The target is a minimum direct gap of 1.437 eV for AlAs (zinc blende), with a tolerance of 0.040 eV. The setting varied is thickness of a film with (110) faces, and each point is calculated with PBE in GPAW. Runs are restricted to 6.1, 10.1, 14.2 and 18.2 Å, with no intermediate settings possible.

A first calculation at 6.1 Å returns 0.594 eV. Since the first run, at the extreme setting, came out too low, the search can only move in one direction. 14.2 Å comes next and gives 1.420 eV. This is within the tolerance, so the search ends after two runs.